# Searching among crystals that contain scandium for a given minimum direct gap

Which of 10 crystals that contain scandium reaches a minimum direct gap of 3.63 eV, within 0.10 eV? To answer this, the minimum direct gap is calculated with PW91 in GPAW, one candidate after another. The geometries were not relaxed anew here, but taken from an earlier relaxation with PBE. Already known for each candidate is the mean atomic mass, which the following table lists.

| candidate | mean atomic mass (u) |
|---|---|
| ScInSe3 (Cm) | 79.3 |
| ScInCu2O4 (P-3m1) | 43.9 |
| ScGaO3 (R3c) | 32.5 |
| ScAlBi2O6 (P4/mmm) | 58.6 |
| ScHf2TaO8 (I-4) | 59.2 |
| Sc2GaN3 (P-3m1) | 33.6 |
| Sc3InO6 (Cm) | 34.6 |
| YScAl2O6 (P-3m1) | 28.4 |
| SrSc2PbO6 (R32) | 48.1 |
| ScInO3 (Cm) | 41.6 |

For crystals that contain scandium, earlier results indicate that a higher mean atomic mass mostly comes with a smaller minimum direct gap. This relation is used to direct the search.

The first crystal calculated is ScInCu2O4, which gives 0.99 eV. This falls short of the target, and the search therefore turns to a crystal with a lower mean atomic mass, namely YScAl2O6 (28.4 u). Its result is 4.16 eV. A straight line through the last two results puts the target at a mean atomic mass of about 31.0 u. Among the remaining candidates, ScGaO3 comes nearest, with 32.5 u, and it gives 3.60 eV. This is accordingly the crystal that the search set out to find.